Identifying which of the crystals that contain iridium meets a set mean nearest-neighbour distance

Calculations with r2SCAN in GPAW were run on one candidate at a time to find which of 10 crystals that contain iridium had a mean nearest-neighbour distance of 2.56 Å, within 0.03 Å. For each candidate, the mean atomic mass was known beforehand:

| candidate | mean atomic mass (u) |
|---|---|
| ZrIr2MoSi2 (Pmc2_1) | 105 |
| RhIr (Pmmm) | 148 |
| Al6CoPtIr4 (P4/mmm) | 99 |
| Al4CuIr (P4/mmm) | 61 |
| IrW2MoO8 (Cmm2) | 65 |
| Sr2TiIrO6 (P4/mmm) | 51 |
| Zr2Ir (I4/mcm) | 125 |
| YIr2 (cubic Laves) | 158 |
| IrS2 (rutile) | 85 |
| IrMo3 (Pm-3n) | 120 |

Earlier results for crystals that contain iridium showed that those with a higher mean atomic mass mostly had a larger mean nearest-neighbour distance. This guided the choice of candidates.

1. For the first candidate, Sr2TiIrO6, the calculated mean nearest-neighbour distance was 2.11 Å.
2. Being too low, the value called for a crystal with a higher mean atomic mass. ZrIr2MoSi2, at 105 u, was chosen and gave 2.49 Å.
3. The last two results, joined by a straight line, suggested a mean atomic mass of about 115 u. The next run was therefore for IrMo3, at 120 u, and gave 2.56 Å.

Its result lay close enough to the target of 2.56 Å, so this was the crystal that was looked for.